Locating a target density among crystals of space group P3m1 that contain sulfur

A density of 3.64 g/cm³, within 0.10 g/cm³, is sought among 11 crystals of space group P3m1 that contain sulfur, calculating the candidates one by one with PBE+D3(BJ) in the unnamed code. The table gives the known mean atomic mass of each candidate.

```
candidate      mean atomic mass (u)
TaSnSe2S2                      87.0
Zr3HfSe7S                      86.4
Hf2SeS3                        88.7
Al3GaIn4Se6S2                  71.7
Al8Te2Se3S3                    50.3
GeSeS                          61.2
HfSn2Se3S3                     83.2
Ga3InTeS3                      68.5
Al4Te2SeS                      59.3
NbW3Se2S6                      82.9
Zr3TeSe4S                      83.2
```

Since earlier results for crystals of space group P3m1 that contain sulfur mostly pair a higher mean atomic mass with a higher density, the search is steered accordingly. The calculation for Zr3TeSe4S, taken first, yields 5.63 g/cm³. Too high. Moving to a lower mean atomic mass, the next candidate is Al4Te2SeS (59.3 u), which gives 3.70 g/cm³. With 3.70 g/cm³, Al4Te2SeS meets the target of 3.64 g/cm³ after two runs.